# Selecting by work function among sheets that contain vanadium

In this section I look among 9 sheets that contain vanadium for one whose work function is 5.65 eV, to within 0.04 eV. Each candidate was calculated in turn with LDA, using SIESTA. The following table summarises the mean nearest-neighbour distance of each candidate, taken from calculations carried out earlier.

| candidate | form | mean nearest-neighbour distance (Å) |
|---|---|---|
| HfVTe4 | single layer | 2.7398 |
| Hf2VS6 | single layer | 2.4239 |
| TiVTe4 | single layer | 2.7010 |
| VSnS4 | single layer | 2.3855 |
| VMoS4 | single layer | 2.3418 |
| HfVS4 | single layer | 2.3881 |
| VTe2 | 2 layers | 2.6756 |
| VS2 | 2 layers | 2.3133 |
| TiVS4 | single layer | 2.3451 |

Earlier results for sheets that contain vanadium show that those with a larger mean nearest-neighbour distance mostly have a smaller work function. I use this to guide the choice of the next candidate.

A first calculation, for HfVTe4, gives 5.07 eV. As the value is too low, I went on to Hf2VS6, whose mean nearest-neighbour distance of 2.4239 Å is smaller. The calculation gives 5.99 eV. The result is above the target. Moving to a larger mean nearest-neighbour distance, I took VTe2, at 2.6756 Å, which gives 5.27 eV. The search therefore ends without a match. Taken together with the rule I followed in choosing candidates, the results so far place the wanted crystal at a mean nearest-neighbour distance between 2.4239 Å and 2.6756 Å, yet none of the candidates I have not tried falls in that interval. The nearest result came from Hf2VS6, at 5.99 eV.